We want to find the biaxial strain in the (0001) plane at which SnS2 (CdI2 type) has a density of 4.53 g/cm³, give or take 0.01 g/cm³. To do so, we run calculations with PBE+D3(BJ) in VASP. Only the following settings can be computed: -2.4, -1.6, -0.8 and 0 %.

The first run, at 0 %, gives 4.50 g/cm³. The value so far is too low. Since stretching a crystal usually lowers its density, the next setting to try is -1.6 %, on the side this points to. It gives 4.58 g/cm³.

Following a straight line through the latest two runs leads to roughly -0.60 %. At -0.8 %, the closest setting, the value is 4.54 g/cm³. The value now falls within the accepted range around the target, so the search is complete after three runs.

For reference, all the runs mentioned so far are collected here in the order they were made.

```
strain (%),density (g/cm³)
0,4.50
-1.6,4.58
-0.8,4.54
```